At which biaxial strain in the (0001) plane does the mean nearest-neighbour distance of WTeS (R3m) come to 2.529 Å, within 0.001 Å? We find out with rev-vdW-DF2 in VASP 6.6.1. The runs exist for -1.5, -1, -0.5 and 0 %, and for no other settings.

At 0 % the calculation gives 2.535 Å. Physics points the way here: stretching a crystal usually moves its atoms apart. With the value too high, we pick −1 %. The result is 2.528 Å. That is close enough to 2.529 Å, and we stop here after two runs. To hit 2.529 Å exactly, the setting would be about −0.857 %, by interpolation between the runs.